### Locating a target maximum zone-centre phonon frequency without LO shift for AlSb (zinc blende) by scanning the biaxial strain in the (001) plane

For AlSb (zinc blende), the biaxial strain in the (001) plane giving a maximum zone-centre phonon frequency without LO shift of 320.27 cm⁻¹ within 0.80 cm⁻¹ is sought through PET-MAD-S 1.6+D3(BJ) calculations in UPET. Within this study, simulations are restricted to -3.6, -2.4, -1.2 and 0 %.

Initially, at 0 %, the value is 310.77 cm⁻¹. Here the first setting, taken from one end of the range, gave too low a result. Consequently, the search moves to -2.4 %, which gives 320.65 cm⁻¹. Reaching 320.65 cm⁻¹ at -2.4 %, the calculation meets the target.